Finding the pressure at which Se2C (P4_2/mnm) reaches a set minimum direct gap

Aim: find the pressure at which the minimum direct gap of Se2C (P4_2/mnm) reaches 2.057 eV, within 0.050 eV. Calculations with LDA in GPAW answer this. Before these calculations, the structures had been relaxed with HSE06+D3. Runs are possible only at 0, 1, 2, 3 and 4 GPa.

The first run, at 0 GPa, gives 2.514 eV.

Run 1 was at an end of the available range. The value was too high. The search continues on the one remaining side. Setting 1 GPa gives 2.064 eV. This matches 2.057 eV within the tolerance. The search stops after two runs.